I look among 9 crystals that contain silicon for one with a band gap of 4.451 eV, within 0.200 eV. Each candidate is calculated separately with r2SCAN+D3(BJ) in GPAW. I took crystal structures that had already been relaxed with PBE.

I list the known mean atomic mass for each candidate here.

```
candidate  structure  mean atomic mass (u)
Si4GeSnP8         Pm                    39
Si3N4         P6_3/m                    20
SiGeN2O         P2_1                    29
SiGeO4            P1                    27
Si3GeO8         C2/m                    24
SiGeSnO6          P1                    35
Si2CO6          C222                    18
SiO2          P3_221                    20
Si5GeC6         P3m1                    24
```

Among crystals that contain silicon, earlier results show that a higher mean atomic mass mostly comes with a smaller band gap. So I use the mean atomic mass to decide which candidate to try.

1. My first calculation is for SiGeN2O, which gives 4.222 eV.
2. The result is below the target. I therefore choose SiGeO4, with a lower mean atomic mass of 27 u, and get 4.519 eV.

This is the crystal I was after, which ends the search.